## Adjustment of pressure to reach a set band gap for MgZrF6 (Fm-3m)

The question was at which pressure the band gap of MgZrF6 (Fm-3m) would be 7.265 eV, with a tolerance of 0.060 eV. It was answered by runs with PBEsol in Quantum ESPRESSO 7.5. The geometries used here came from an earlier relaxation with PBE. At no setting other than 0, 5, 10 and 20 GPa was a run possible.

A first calculation at 0 GPa yielded 6.734 eV.

The first run, at an extreme setting, had fallen short of the target. With only one direction open, 5 GPa came next. Its result was 6.926 eV.

From the last two runs, a linear estimate placed the target at roughly 13.8 GPa. The nearest setting available was 10 GPa, which gave 7.093 eV.

The direction was right but the step too short, and a run further on, at 20 GPa, followed, giving 7.372 eV.

The search ended without a matching setting. Between 10 GPa and 20 GPa, which were adjacent, the results bracketed 7.265 eV without either lying within the tolerance. The nearest value, 7.372 eV, belonged to 20 GPa. A straight line through both results crossed 7.265 eV near 16.2 GPa.